### Matching a required Young's modulus across crystals of three elements

We sought to identify which of 11 crystals of three elements has a Young's modulus of 83.7 GPa, to within 20.0 GPa, by calculating the Young's modulus of one candidate at a time with MACE-MPA-0 in MACE 0.3.16. For reference, the previously calculated volume per atom of each candidate is given in the table.

```
candidate         structure  volume per atom (Å³)
Co4AgPd3               R-3m                 13.73
Hf3Ta5C8               R-3m                 11.58
CsGaCl3    cubic perovskite                 28.61
ZrMo2N3                C2/m                 11.22
GaIn2Sb3               C222                 33.88
ZrNbC2                 Pmmn                 12.24
In2Ni3Sn              P-6m2                 17.53
PdPtS2                 P2/m                 19.19
Ta3Al3C5                 Cm                 11.47
HfNbC2                Fd-3m                 11.91
YInO3                   R3c                 14.12
```

The selection relied on a trend seen in earlier results for crystals of three elements, in which a larger volume per atom usually accompanies a lower Young's modulus.

For the first candidate, ZrNbC2, the calculation gave 446.8 GPa. With the result above the target, the search moved to CsGaCl3, whose volume per atom is larger at 28.61 Å³, and obtained 33.6 GPa. With the result below the target, the search moved to PdPtS2, whose volume per atom is smaller at 19.19 Å³, and obtained 71.8 GPa. As the value lies within the tolerance, this is the crystal sought, found after three runs.